Question: which biaxial strain in the (001) plane gives KNiF3 (cubic perovskite) a mean nearest-neighbour distance of 2.2117 Å, to within 0.0008 Å? Runs with SevenNet at the SevenNet-l3i5 level settle it. The calculations are limited to -0.75, 0, +0.75 and +1.5 %.

First result: 2.2059 Å, at 0 %. +1.5 % is run next, because the value is too low and stretching a crystal usually moves its atoms apart. It gives 2.2114 Å. That matches 2.2117 Å within tolerance, so the search stops here, after two runs.